At which biaxial strain in its plane does the electron affinity of MgCl2 (single layer) come to 1.905 eV, to within 0.008 eV? Calculations with WC in SIESTA are used to answer this. Calculations are available only at the following settings: -0.5, 0, +0.5 and +1 %.

A first calculation at 0 % returns 1.962 eV.

Being too high, this value calls for a second run, since the direction cannot be inferred from one point. At −0.5 % the result is 1.907 eV.

This is close enough to the target of 1.905 eV to satisfy the tolerance. The search therefore ends, having required two runs.